The goal is a band gap of 1.26 eV, within 0.05 eV, for GaSe (P-6m2), and the setting we vary is the number of layers. All runs use PBE+D3(BJ) in GPAW. Runs are only possible at the following settings: 1, 2, 3 and 4 layers.

The search begins at 2 layers, where the value is 1.50 eV.

That is above the target. To see which way the value moves, we also ran at 3 layers and obtained 1.25 eV. That is close enough to the target of 1.26 eV, and no further runs are needed.